The goal is the biaxial strain in the (0001) plane that brings the minimum direct gap of AlInO3 (R3c) to 2.327 eV, with a tolerance of 0.010 eV. The runs use PBEsol in VASP. For this question, the workflow performs runs at 0, +0.75, +1.5 and +2.25 % and at no intermediate setting.

Starting at 0 %, the calculation gives 2.395 eV. The first run uses a setting at the end of the available range and gives a value that is too high. Only settings on one side remain, so the next run uses +0.75 %, which gives 2.325 eV. With the result inside the tolerance around the target of 2.327 eV, the search finishes after two runs. Interpolated between the runs, exactly 2.327 eV lies at roughly +0.729 %.